# Finding the biaxial strain in the (001) plane that gives CoNi5 (C2/m) the wanted density

The question for this entry: at which biaxial strain in the (001) plane does the density of CoNi5 (C2/m) reach 8.82 g/cm³, within 0.03 g/cm³? We answer it with PET-OMat-S calculations in UPET. Runs are possible only at -2, -1, 0, +1 and +2 %.

The first run, at 0 %, gives 9.06 g/cm³.

Our last value was too high, and since stretching a crystal usually lowers its density, we know where to look next. The run at +2 % gives 8.80 g/cm³.

That meets the target: at +2 % the result is 8.80 g/cm³, after two runs in total.

If we interpolate between the runs, the setting for exactly 8.82 g/cm³ comes out near +1.85 %.